Screening films that contain fluorine for a given ionisation energy

Which of 13 films that contain fluorine has an ionisation energy of 5.0 eV, within 0.1 eV? We compute the ionisation energy one candidate at a time with PBEsol in Quantum ESPRESSO. Earlier calculations give the band gap of each candidate:

```
candidate,crystal structure,film,band gap (eV)
BaZnF4(110),Cmc2_1,12.1 Å,4.541
TiTl2F6(11-20),P-3m1,5.9 Å,4.025
KHF2(100),I4/mcm,14.0 Å,6.892
LiAlF4(110),P-43m,8.8 Å,6.606
NaAsHF5(001),–,"8 Å, H at the surface",5.570
BaSrI2F2(010),P2_1/m,9.1 Å,4.204
PbBrF(100),P4/nmm,4.1 Å,3.434
SrCdF4(11-20),R-3m,5.9 Å,3.855
LiF(110),rock salt,4.3 Å,5.749
KCaCO3F(11-20),P-6m2,5.1 Å,4.068
Rb3Sr3Se2C3O7F3(11-20),–,"8 Å, Se at the surface",2.785
CdF2(111),fluorite,6.2 Å,3.206
MnF2(001),rutile,9.9 Å,1.371
```

Among films that contain fluorine, a larger band gap has mostly gone with a higher ionisation energy in earlier results. The choice follows this.

First up is NaAsHF5(001): 8.2 eV.

Since the value is too high, we pick Rb3Sr3Se2C3O7F3(11-20) with its smaller band gap (2.785 eV) and obtain 5.0 eV.

That matches 5.0 eV within tolerance, and this crystal is the one looked for, found after two runs.